Mean nearest-neighbour distance of HfBe2 (P6/mmm) as a function of thickness of a film with (11-20) faces

The task is to determine the thickness of a film with (11-20) faces at which the mean nearest-neighbour distance of HfBe2 (P6/mmm) reaches 2.3046 Å, within 0.0005 Å. This is addressed by calculations with TM in VASP. Only the following settings can be evaluated: 5.6, 7.5, 9.4 and 11.3 Å.

At 9.4 Å, the initial run gives 2.3087 Å. The value is too high, and one run alone does not indicate the direction of change. A second run at 11.3 Å gives 2.3147 Å. The last step went in the wrong direction, so the next run is made at 7.5 Å, on the other side. It gives 2.3085 Å. The change was in the correct direction but insufficient, so the search continues further to 5.6 Å, where the value is 2.3049 Å. The result is close enough to the target, and the search stops after four runs.